In this exercise we ask at which pressure the lattice parameter a of TiSnC2 (R-3m) reaches 3.2364 Å, within 0.0030 Å. We answer it with PBE calculations in SIESTA. For this exercise, a calculation can be done at 0, 1.5, 3 and 6 GPa, but not in between or beyond these values.

The first run, at 0 GPa, gives 3.2603 Å.

The value so far is too high. Since pressure usually shortens the lattice parameters, the next setting should be 3 GPa. It gives 3.2441 Å.

That step helped but fell short. Going on to 6 GPa gives 3.2290 Å.

The search ends without a match. The target of 3.2364 Å falls between 3 GPa and 6 GPa, two neighbouring settings, and neither is close enough. The better of them is 6 GPa, at 3.2290 Å. A straight line between their results crosses the target at about 4.5 GPa.

For reference, here are all the runs from this exercise, in the order they were carried out.

\begin{tabular}{lr}
\hline
pressure (GPa) & a (Å) \\
\hline
0 & 3.2603 \\
3 & 3.2441 \\
6 & 3.2290 \\
\hline
\end{tabular}